### Screening of crystals that contain oxygen for a prescribed band gap

Objective: identify which of 13 crystals that contain oxygen has a band gap of 4.427 eV, within 0.200 eV. The band gap is calculated for one candidate at a time with mBJ in VASP. The crystal structures were relaxed beforehand with r2SCAN. Known values of mean atomic mass for all candidates:

\begin{tabular}{lrr}
\hline
candidate & structure & mean atomic mass (u) \\
\hline
LiAg7O4 & R-3m & 69 \\
CaCdC2O6 & P2\_1/c & 27 \\
ZrTiGe2O6 & Pmm2 & 38 \\
GaAg2BiO4 & P-3m1 & 70 \\
SnO2 & rutile & 50 \\
LiPbBO4 & I-4 & 41 \\
Ba2ZrO4 & I4/mmm & 61 \\
LaScO3 & cubic perovskite & 46 \\
Sc2AlGaO6 & Cm & 28 \\
K2CO3 & P6\_3/mmc & 23 \\
TiO2 & I4\_1/amd & 27 \\
KLaHfO4 & P4/nmm & 60 \\
YTaPb2O6 & Pmm2 & 78 \\
\hline
\end{tabular}

In earlier results for crystals that contain oxygen, crystals with a higher mean atomic mass mostly had a smaller band gap, and this is used to direct the search.

1. For YTaPb2O6, the first crystal calculated, the band gap comes out as 3.169 eV.
2. Since the value falls short of the target, the search moves to a lower mean atomic mass. LiAg7O4, at 69 u, gives 0.887 eV.
3. Contrary to the guiding assumption, LiAg7O4 gives a value further from the target. Mean atomic mass alone does not account for the result. Further candidates are calculated. To raise the result, Sc2AlGaO6 is chosen, whose mean atomic mass is lower (28 u). Its value is 4.406 eV.

This is the crystal that was looked for. No further candidates are examined.